Goal: a formation energy of -1.824 eV/atom, within 0.070 eV/atom, among 9 crystals of three elements. The formation energy comes from MACE-MPA-0 calculations in MACE, one candidate at a time.

Below, the candidates are listed with their mean nearest-neighbour distance, taken from earlier calculations.

\begin{tabular}{lr}
\hline
candidate & mean nearest-neighbour distance (Å) \\
\hline
LaCeZn17 (R3m) & 2.66 \\
Si2Ge3Sn (P3m1) & 2.45 \\
CoPt2Si6 (Immm) & 2.38 \\
CaSi2Ge2 (P-3m1) & 2.60 \\
NiPtSi (P3m1) & 2.35 \\
MgSnO3 (R3m) & 2.01 \\
MnFe2Si (Heusler) & 2.42 \\
Ni4SiGe (Pmn2\_1) & 2.35 \\
La2SO2 (P-3m1) & 2.54 \\
\hline
\end{tabular}

For crystals of three elements, those whose mean nearest-neighbour distance is larger have mostly had a formation energy that is higher as well, according to earlier results. That guides which candidate comes next.

The calculation for Ni4SiGe, the first candidate, gives -0.429 eV/atom. Too high, so I pick MgSnO3, whose mean nearest-neighbour distance is smaller at 2.01 Å. Its result is -1.816 eV/atom. With this, the crystal that meets the target of -1.824 eV/atom is found, and the search ends.